Among 12 crystals that contain nitrogen, one with an elastic constant C11 of 140.2 GPa within 20.0 GPa is sought. Candidates are calculated one after the other with PET-OMAD-S using UPET. Values of the formation energy, obtained in earlier calculations, are available for all candidates and are given below.

| candidate | structure | formation energy (eV/atom) |
|---|---|---|
| SnN3 | R-3m | 0.700 |
| ZrHf3N4 | P4/mmm | -1.947 |
| Hf4CN | I-4m2 | -1.035 |
| GaInB2N4 | P3m1 | -0.247 |
| ZrHf3N4 | Pm-3m | -1.946 |
| HfNb3N4 | Pm-3m | -1.368 |
| ZnSiN2 | R-3m | -0.524 |
| Al5GaAs2N4 | P3m1 | -0.657 |
| Ti2IN | P-6m2 | -0.742 |
| Ga4InAs2N3 | R3m | -0.128 |
| TaW2CN2 | P-6m2 | -0.684 |
| TiW3C2N2 | P3m1 | -0.598 |

For crystals that contain nitrogen, previous results suggest that the formation energy and the elastic constant C11 tend to move in opposite directions: those with a higher formation energy mostly have a lower elastic constant C11. This serves as a guide in the present search. Starting with GaInB2N4, the calculated elastic constant C11 is 269.1 GPa. To lower the result, a candidate with a higher formation energy is selected, namely Ga4InAs2N3 (-0.128 eV/atom). It yields 148.2 GPa. With this result, the crystal sought has been found, the target of 140.2 GPa having been met after two runs.